# Which share of V replaced by Ti gives VCo2Sn (Heusler) the wanted volume per atom

At which share of V replaced by Ti does the volume per atom of VCo2Sn (Heusler) come to 13.433 Å³, within 0.020 Å³? This was answered with MACE-MPA-0 calculations in MACE 0.3.16. Runs were possible only at 0, 25, 50, 75 and 100 %.

The first run, at 25 %, gave 13.574 Å³. Since the result was too high and the direction was not yet known, a run at 75 % was added. It returned 13.785 Å³.

Since the last step had moved away from the target, 0 % was tried next, on the opposite side. It returned 13.439 Å³. This was close enough to 13.433 Å³ to end the search. In total it took three runs.